The question was at which pressure the bulk modulus of PbTiO3 (P4mm) would come to 162.9 GPa, with a tolerance of 8.0 GPa. Calculations with PET-OMAD-S in UPET 0.3.1 were used to answer it. Calculations were possible only at 0, 5, 10 and 20 GPa, so the search was restricted to these settings.

The search began with a run at 0 GPa and a result of 75.6 GPa. The opening run sat at one end of the range of settings, and its result was too low. That left settings on one side only, and the run at 10 GPa that followed gave 184.3 GPa.

Because the runs at 0 GPa and 10 GPa lay on either side of the target, the calculation was repeated at 5 GPa, between them, giving 142.7 GPa. The results for 5 GPa and 10 GPa lay on opposite sides of 162.9 GPa, and these two settings are next to each other in the list, so no further setting was left to try. Neither result was within the tolerance. The closest was 5 GPa, giving 142.7 GPa, and a straight-line estimate between them came to about 7.4 GPa.